At which strain along [100] under uniaxial stress does the minimum optical phonon frequency of YBiTeO2 (I4mm) reach 57 cm⁻¹, within 1 cm⁻¹? Calculations with PBE+D3(BJ) in VASP answer this. Calculations are available only at the following settings: 0, +0.8, +1.6 and +2.4 %.

Our starting point is 0 %, which gives 64 cm⁻¹.

Since the first run already sat at one end of the range of settings and its value was too high, the remaining candidates all lie on one side of it. Of these, +0.8 % comes next, and it gives 60 cm⁻¹.

From a straight line through the two most recent results, the target lies at about +1.40 %. So the next run is at +1.6 %, the nearest available setting. It gives 57 cm⁻¹.

At +1.6 % we obtain 57 cm⁻¹, which meets the target. In total the search needed three runs.